Screening crystals that contain platinum for a chosen net spin moment per atom

The question is which of 13 crystals that contain platinum has a net spin moment per atom of 1.115 μB, within 0.070 μB. The net spin moment per atom is calculated for one candidate at a time with WC in Quantum ESPRESSO. The crystal structures were relaxed beforehand with PBEsol. The table below lists the density of states near the Fermi level for each candidate, taken from earlier calculations.

```
candidate           DOS within 0.2 eV of the Fermi level (states/eV per atom)
FeNiPt (Imm2)                                                           0.815
Fe3Pt (Cu3Au type)                                                      1.098
Fe5Co4Pt (P4/mmm)                                                       0.709
CoPtIrRu (P4mm)                                                         1.123
Fe5Pd4Pt (P4/mmm)                                                       0.634
MnCoPdPt (P4mm)                                                         0.848
CoCu4Pt (R-3m)                                                          1.152
NiPt (P4/mmm)                                                           1.471
Fe2PdPt (Cmmm)                                                          0.638
Fe2CoPt (Cmmm)                                                          0.886
Co2PdPt (C2/m)                                                          1.052
Fe2NiPt (Cmmm)                                                          0.615
Ni3Pt (R-3m)                                                            1.566
```

Among crystals that contain platinum, earlier results indicate that a higher density of states near the Fermi level usually goes with a smaller net spin moment per atom. That trend is used to guide the search. For the first candidate, Fe5Pd4Pt, the calculated net spin moment per atom is 1.643 μB. Being too high, this calls for a candidate with a density of states near the Fermi level that is higher. Fe2CoPt, at 0.886 states/eV per atom, gives 1.831 μB. The result for Fe2CoPt moved away from the target, against the rule of thumb, so the density of states near the Fermi level is evidently not all that matters. The search continues regardless. Being too high, this calls for a candidate with a density of states near the Fermi level that is higher. CoCu4Pt, at 1.152 states/eV per atom, gives 0.305 μB. Following a linear estimate based on the last two results, a density of states near the Fermi level near 1.011 states/eV per atom should hit the target. Among the candidates left, Co2PdPt (1.052 states/eV per atom) is nearest and gives 1.092 μB. This is the one we were after, which ends the search after four runs.